My aim was to find the share of Sb replaced by Bi for which the lattice parameter a of V3Sb2 (R-3m) comes to 5.61 Å with an accuracy of 0.01 Å. I did this with PBEsol in GPAW 26.7.0. I could only run the calculations at 0, 25, 50, 75 and 100 %.

I started at 50 % and got 5.58 Å. Since the result was too low and a single run did not show the direction, I ran a second calculation at 0 %, which gave 5.45 Å. I had moved in the wrong direction, so my next run was at 100 %, on the other side. The result was 5.61 Å. Since this lies within the tolerance, I took it as the final result and stopped.